The question is at which biaxial strain in the (001) plane the volume per atom of Cu2SnS3 (Cc) reaches 20.9 Å³, within 0.1 Å³. I answer it with PBE calculations in VASP. The protocol allows runs at -2.4, -1.2, 0, +1.2 and +2.4 % and at no other settings.

My first calculation is at 0 %, with a result of 20.6 Å³.
The result so far is too low. Since stretching a crystal usually gives it more volume, I move to +2.4 %, which gives 21.3 Å³.
Drawing a straight line through the last two runs puts the target at roughly +1.0 %. I take +1.2 %, the nearest available, and get 20.9 Å³.
This is close enough to 20.9 Å³, so no further run is needed.